For Nb (bcc), the biaxial strain in the (001) plane is adjusted until the c-axis Drude plasma energy comes to 9.49 eV, within 0.01 eV. The c-axis Drude plasma energy is calculated with PBEsol in the unnamed plane-wave code. Runs are available only at -3, -1.5, +1.5 and +3 %.

The first setting is −3 %. It gives 9.30 eV. The starting setting was the most extreme one available. Its value fell short of the target. Settings on the far side do not exist, so the search moved the other way. With −1.5 %, the value is 9.39 eV.

A straight line through the last two results meets the target near +0.2 %. The run at +1.5 % gives 9.49 eV. The target is met at +1.5 %, with 9.49 eV.